I ask at which share of Os replaced by Ru the lattice parameter a of Al2Os (I4/mmm) reaches 3.1572 Å, within 0.0020 Å, and answer it with PBEsol calculations in VASP. I can only run calculations at the following settings: 0, 25, 50, 75 and 100 %.

The run at 25 % comes first and gives 3.1486 Å.
Too low. To find the direction I need a second point, and at 50 % I obtain 3.1401 Å.
The direction was wrong. At 0 %, on the opposite side, the result is 3.1566 Å.
With this value inside the tolerance, the search is complete after three runs.